At which share of Pb replaced by Sn does the volume per atom of PbSe (rock salt) come to 27.1 Å³, within 0.1 Å³? Calculations with r2SCAN in VASP 6.6.1 answer this. Only the settings 0, 25, 50, 75 and 100 % can be used for the calculations.

A first run at 0 % gives 29.5 Å³. The starting setting sat at the edge of what is available, and the value it produced is too high. That leaves only settings on one side. Running 50 % next gives 28.4 Å³. The direction was right, but the step was not large enough. A run further on, at 100 %, gives 27.1 Å³. With this result inside the tolerance, the search for 27.1 Å³ is complete after three runs.